To find which of 9 crystals of space group Imm2 has a minimum optical phonon frequency within 2.00 cm⁻¹ of 49.43 cm⁻¹, I calculated the candidates in turn with PBEsol, using VASP.

For each candidate, the bulk modulus is known from calculations done before:

<table>
<tr><th>candidate</th><th>bulk modulus (GPa)</th></tr>
<tr><td>ZnHg2Te2S</td><td>49.9</td></tr>
<tr><td>AlGa2P3</td><td>85.6</td></tr>
<tr><td>GaInBAs3</td><td>77.0</td></tr>
<tr><td>Ga2InSbN2</td><td>93.0</td></tr>
<tr><td>MgSiO3</td><td>210.0</td></tr>
<tr><td>Al3Sb2As</td><td>59.0</td></tr>
<tr><td>Ga3Sb2As</td><td>55.9</td></tr>
<tr><td>In3Sb2As</td><td>46.4</td></tr>
<tr><td>AlB2Sb3</td><td>82.1</td></tr>
</table>

From what we already know about crystals of space group Imm2, a higher minimum optical phonon frequency usually comes with a higher bulk modulus. That guided the next pick.

I started with MgSiO3, whose minimum optical phonon frequency came out at 175.35 cm⁻¹. That was too high. I tried AlB2Sb3 next, with a bulk modulus of 82.1 GPa, which is lower, and found 54.14 cm⁻¹. Joining the last two results with a straight line, I expected the target at a bulk modulus of roughly 77.1 GPa. So I took GaInBAs3 (77.0 GPa) and got 48.60 cm⁻¹. So this one fits, and I did not need to look further.